Biaxial strain in the (110) plane as a control on the volume per atom of NbAs (I4_1md)

For NbAs (I4_1md), the goal is a volume per atom of 17.94 Å³ within 0.06 Å³, and the biaxial strain in the (110) plane that gives it is sought through r2SCAN+rVV10 calculations in VASP. The available settings were limited to -2, -1, 0, +1 and +2 %.

At 0 %, the first run yields 17.65 Å³. So far the result is too low, and because stretching a crystal usually gives it more volume, the search moves to +1 %. There the calculation gives 17.93 Å³. Here the target of 17.94 Å³ is met within the tolerance, after two runs in total.